Runs with LDA in CP2K are used to find a crystal with an ionisation energy of 5.507 eV, within 0.050 eV. There are 9 films that contain mercury to choose from, and they are calculated one at a time. Earlier calculations give the mean nearest-neighbour distance for every candidate. They are listed below.

| candidate | crystal structure | film | mean nearest-neighbour distance (Å) |
|---|---|---|---|
| ZnHgSe2(11-20) | R3m | 10.4 Å | 2.449 |
| HgSO4(100) | Pmn2_1 | 16.4 Å | 1.611 |
| Cd2HgTe2Se(11-20) | P3m1 | 9.0 Å | 2.676 |
| HgGeSb2(11-20) | R3m | 4.5 Å | 2.589 |
| HgZnTe2(11-20) | R3m | 6.7 Å | 2.627 |
| Hg2TeS(11-20) | R3m | 8.8 Å | 2.548 |
| Cd2HgTe2S(010) | Imm2 | 6.7 Å | 2.630 |
| Zn5Cd3Hg2O10(11-20) | – | 8 Å, Hg at the surface | 1.955 |
| Zn3Hg2SeS4(010) | Imm2 | 4.0 Å | 2.287 |

Among films that contain mercury, a larger mean nearest-neighbour distance mostly goes with a lower ionisation energy. The search uses this to pick candidates.

A first calculation for HgSO4(100) yields an ionisation energy of 7.762 eV. The result is too high. So the search turns to a larger mean nearest-neighbour distance. The choice is Hg2TeS(11-20), at 2.548 Å. Its result is 5.248 eV. A linear estimate from the last two results gives a mean nearest-neighbour distance of about 2.451 Å. The closest remaining candidate is ZnHgSe2(11-20), with 2.449 Å. Its result is 5.499 eV. This is within the tolerance. This crystal is the one sought.